For TiSi7C8 (P3m1), at which biaxial strain in the (0001) plane does the minimum direct gap come to 1.33 eV within 0.01 eV? This is settled by LDA calculations in VASP 6.6.1. For reference, the available settings are -4.5, -3, -1.5 and 0 %, and no others.

We begin at 0 %, which gives 1.42 eV. As the opening run used the end-most setting and the result was too high, the search can only go one way from here. -3 % gave 1.33 eV. This meets the target of 1.33 eV to within the tolerance, and the search ends.